Screening crystals that contain fluorine for a target band gap on the k-point mesh

Task: find which of 14 crystals that contain fluorine has a band gap on the k-point mesh of 3.07 eV, within 0.20 eV. Band gap on the k-point mesh calculated one candidate at a time with PBE+U in VASP. Gaps under 0.1 eV are given as zero. Known values of formation energy from previous calculations, per candidate:

| candidate | structure | formation energy (eV/atom) |
|---|---|---|
| BaVFeF7 | C2 | −3.35 |
| Cs2Co3CuF12 | R-3m | −2.43 |
| V8Mn2O15F5 | Amm2 | −2.57 |
| KFeRuF6 | Imma | −2.41 |
| Al2FeF9 | P-3m1 | −3.47 |
| CsMn4O5F | P-4m2 | −1.83 |
| V2Mn2O3F9 | P1 | −2.68 |
| CsVF4 | Pmmn | −3.23 |
| SrCaMnF6 | Aea2 | −3.80 |
| Mn2Ni2OF6 | Fd-3m | −2.40 |
| CsTiCoF7 | Cmcm | −3.18 |
| Rb2LiCo3F12 | C2/m | −2.58 |
| K4CaFe3F12 | R-3m | −3.00 |
| BaCoNiF6 | Cc | −2.99 |

For crystals that contain fluorine, earlier results give a trend: where the formation energy is higher, the band gap on the k-point mesh is mostly smaller. The choice of candidates follows this.

First candidate: BaVFeF7. Band gap on the k-point mesh: 2.19 eV.

To bring the result up, SrCaMnF6 is calculated next, with a lower formation energy of −3.80 eV/atom. It gives 4.82 eV.

A line through the last two points gives formation energy near −3.50 eV/atom. Al2FeF9, at −3.47 eV/atom, is nearest. Result 3.84 eV.

After three runs, the search ends here. Judging by the results to date and the rule used to choose candidates, the formation energy of the wanted crystal should lie between −3.47 eV/atom and −3.35 eV/atom, but no remaining candidate has a formation energy in that interval. The nearest was Al2FeF9, with 3.84 eV.